The target is a maximum zone-centre phonon frequency without LO shift of 686.74 cm⁻¹ ± 10.00 cm⁻¹. Among 12 crystals with the cubic perovskite structure, candidates are calculated one by one using WC (SIESTA). From earlier calculations, the candidates have the following mean nearest-neighbour distances:

```
candidate  mean nearest-neighbour distance (Å)
SrHfO3                                  2.2200
LaAlO3                                  2.0483
CsCdF3                                  2.3999
CaZrO3                                  2.2191
CaTiO3                                  2.0813
SrZrO3                                  2.2389
CsCaF3                                  2.4192
CaSnO3                                  2.1917
SrTiO3                                  2.1110
MgAuF3                                  2.1334
CsSrF3                                  2.5657
BaMoO3                                  2.1794
```

Candidates are ordered using a trend found earlier for crystals with the cubic perovskite structure, in which a larger mean nearest-neighbour distance mostly goes with a lower maximum zone-centre phonon frequency without LO shift.

The first candidate, SrZrO3, gives a maximum zone-centre phonon frequency without LO shift of 584.39 cm⁻¹.

The value falls short of the target. SrTiO3, whose mean nearest-neighbour distance is smaller at 2.1110 Å, is calculated next. It gives 543.29 cm⁻¹.

For SrTiO3, the deviation from the target increased against expectation. Mean nearest-neighbour distance alone does not determine the outcome. We are below the target and move to a smaller mean nearest-neighbour distance: LaAlO3, at 2.0483 Å, yields 689.72 cm⁻¹.

This crystal is therefore identified as the one sought, and no further candidates are examined.